Sought among 11 crystals that contain gold: a maximum atomic spin moment of 3.85 μB, within 0.10 μB. Candidates are calculated one at a time with PBE in VASP. Prior structure relaxation: PBEsol. Below are the densities of states near the Fermi level of all candidates, as calculated earlier.

| candidate | DOS within 0.2 eV of the Fermi level (states/eV per atom) |
|---|---|
| CoCuAu2 (C2/m) | 0.95 |
| Ni3Au (R-3m) | 1.43 |
| Zn2Fe3Au (P-3m1) | 0.64 |
| MnAu2SnS4 (I-42m) | 0.23 |
| BaMnAu2 (P4/mmm) | 0.67 |
| CoAu2Rh (C2/m) | 1.24 |
| Mn3Zn2Au (Cmmm) | 0.83 |
| Li2TiAu (P4/mmm) | 0.71 |
| Co2AuSn (P-6m2) | 1.08 |
| Mn6AlAuC2 (P4/mmm) | 0.65 |
| MnAu2 (I4/mmm) | 0.31 |

In earlier results for crystals that contain gold, densities of states near the Fermi level and maximum atomic spin moments mostly move in opposite directions: a higher density of states near the Fermi level usually means a smaller maximum atomic spin moment. This guides the choice.

For Ni3Au, the first candidate, maximum atomic spin moment is 0.67 μB. Since the target is undershot, the next candidate is MnAu2, whose density of states near the Fermi level is lower at 0.31 states/eV per atom, and it returns 3.78 μB. Close enough to 3.85 μB, so this is the crystal sought.